## Determination of the pressure required for a target lattice parameter a in SiSnPbC (R3m)

The aim was to identify the pressure at which SiSnPbC (R3m) has a lattice parameter a of 3.28 Å, within 0.01 Å. To this end, LDA calculations were carried out with SIESTA 5.4.2. Runs can be performed only at the settings 0, 1.5, 3 and 4.5 GPa, and no intermediate values are accessible.

The first calculation, performed at 1.5 GPa, yielded 3.26 Å.

The value obtained so far was too low. Since pressure usually shortens the lattice parameters, the search moved to 0 GPa, which gave 3.28 Å.

The target of 3.28 Å is thus met within the tolerance, and the search was concluded after two runs.